Which of 14 crystals that contain niobium has a formation energy of -2.654 eV/atom, within 0.100 eV/atom? Candidates are calculated one by one with r2SCAN+rVV10 in the unnamed plane-wave code.

Mean atomic mass is already known for all candidates:

| candidate | structure | mean atomic mass (u) |
|---|---|---|
| SrNb2PbO6 | Fm-3m | 57.66 |
| TiNb2SnSe4S4 | C2/m | 66.38 |
| Nb2Al3Cu | P6_3/mmc | 55.05 |
| Nb2WTe2Se2S2 | P3m1 | 94.10 |
| NbPtSe2S2 | C2/m | 85.01 |
| Li2TaNbO6 | C2/c | 38.37 |
| Nb2Co3Mo | R-3m | 76.43 |
| NbW2MoSe4S4 | P-6m2 | 83.39 |
| BaNb6O16 | Amm2 | 41.34 |
| LaNbAlPbO6 | P4_2/mmc | 56.20 |
| NbN | NiAs type | 53.46 |
| Ba2NbAlO6 | Fm-3m | 49.05 |
| Ti2Nb2CN3 | P4mm | 41.95 |
| Sc2TaNbO8 | I-4 | 40.98 |

Earlier results on crystals that contain niobium show a trend: where mean atomic mass is higher, formation energy is mostly higher. Candidates are chosen with this in mind. Run 1, Ba2NbAlO6: -3.310 eV/atom. The result is below target, so SrNb2PbO6, with a higher mean atomic mass of 57.66 u, is next. It gives -2.694 eV/atom. Target met. This crystal ends the search after two runs.